Here's the question. At what strain along [0001] under uniaxial stress does the transverse strain of PbTe (NiAs type) reach -0.71 %, within 0.08 %? We answer it with HSE06 calculations in VASP 6.6.1. The choices are -2, -1, +1 and +2 %. Those are the only settings we can run.

At -1 %, the result is 0.40 %. That's our starting point. The last value was too high. We know a crystal that is stretched in one direction usually shrinks across it. That tells us the side to search. +1 % is next, and it gives -0.37 %. A linear estimate from the last two runs says about +1.9 %. Closest available is +2 %. It gives -0.74 %. That is inside the tolerance. We end the search after three runs.